My target is a density of 3.6 g/cm³ for Al4TeSeS2 (P3m1), with a tolerance of 0.1 g/cm³. I vary the pressure and calculate each setting with r2SCAN+D3(BJ) in the unnamed code. My runs are restricted to 0, 1.5, 3 and 6 GPa.

I started at 0 GPa, which gives 3.2 g/cm³.

The value so far was too low. Since pressure raises the density, I moved to 1.5 GPa, on the side this points to, and obtained 3.3 g/cm³.

On a linear estimate through the last two runs, the target lies at about 6.0 GPa. I used 6 GPa, the nearest available, and obtained 3.6 g/cm³.

That is close enough to the target of 3.6 g/cm³, and the search ends here.